The biaxial strain in the (100) plane at which TiNbVN3 (Imm2) reaches a chosen volume per atom

At which biaxial strain in the (100) plane does the volume per atom of TiNbVN3 (Imm2) come to 9.30 Å³, within 0.03 Å³? This is determined here with LDA calculations carried out in VASP 6.6.1. It should be kept in mind that the runs are restricted to the settings 0, +1.5, +3 and +4.5 %.

As a starting point, a run at +3 % yields 9.66 Å³. Stretching a crystal usually gives it more volume, as is known from physics. With the current value too high, this fixes the side on which the next setting lies, and 0 % was therefore run. Its result was 9.29 Å³. This is within the tolerance, and the search ends here after two runs. An interpolation between the calculated points suggests that the value of 9.30 Å³ itself corresponds to about +0.08 %.